### Biaxial strain in the (001) plane as a handle on the in-plane stress of AlIn3N4 (Cm)

Using r2SCAN in VASP, we vary the biaxial strain in the (001) plane for AlIn3N4 (Cm) until its in-plane stress comes to 3.54 GPa, within 0.40 GPa. Runs are possible only at the following settings: -1.5, -0.75, +0.75 and +1.5 %.

The search begins with a run at -0.75 %, which gives -1.89 GPa.

Because more stretching needs more tensile stress, a value that is too low calls for +1.5 % next. This run gives 3.59 GPa. The result lies within the tolerance, and the search is done after two runs.